Tuning the density of ZnSiN2 (P3m1) by biaxial strain in the (0001) plane

The aim was to find the biaxial strain in the (0001) plane at which the density of ZnSiN2 (P3m1) came to 4.909 g/cm³, within 0.010 g/cm³. The runs used AM05 in Quantum ESPRESSO. Only a fixed set of settings was available for the simulations: -1.2, 0, +1.2 and +2.4 %.

The first run, at +2.4 %, gave 4.649 g/cm³.

The value so far was too low. Since stretching a crystal usually lowers its density, the next run used +1.2 %, which gave 4.735 g/cm³.

A straight line through the last two runs reached the target at about −1.2 %. The nearest available setting was −1.2 %, which gave 4.914 g/cm³.

The run at −1.2 % gave 4.914 g/cm³, close enough to 4.909 g/cm³, and the search ended after three runs.